Target: a lattice parameter a of 6.3665 Å for CdTe (zinc blende), with a tolerance of 0.0200 Å. We vary the share of Te replaced by Se and calculate each case with PET-OMat-S+D3(BJ) in UPET. Any run has to use one of 0, 25, 50, 75 and 100 %. Settings in between are not available.

The first run, at 0 %, gives 6.5254 Å.

The first run used an end of the available range and gave a value above the target. Only settings on one side remain, so 50 % is run next. It gives 6.3249 Å.

The target lies between the results at 0 % and 50 %, so we try 25 % in between. It gives 6.4251 Å.

25 % and 50 % are neighbouring settings, and the target of 6.3665 Å lies between their results. Neither result is within the tolerance, though. The closer one is 50 %, at 6.3249 Å. A straight line between the two results reaches 6.3665 Å at about 40 %.